# Progress on adjusting biaxial strain in the (010) plane to bring the in-plane stress of LaBN2 (P-1) to a target value

For LaBN2 (P-1), the task is to tune the biaxial strain in the (010) plane until the in-plane stress is 4.7 GPa, within 0.5 GPa. Each setting is calculated with MACE-MPA-0 in MACE. The setup allows runs at -3, -1.5, +1.5 and +3 % only, and nothing in between.

At +3 %, the starting point, the result is 5.8 GPa. Our current value was too high. Physics helps here: more stretching needs more tensile stress. That fixes the side of the next setting, +1.5 %, and the run there gave 3.2 GPa. Settings +1.5 % and +3 % sit next to each other and their results enclose the target of 4.7 GPa. Neither is close enough to count. The nearer one is +3 %, which gave 5.8 GPa. Drawing a straight line between the two results, the target would be met at roughly +2.4 %.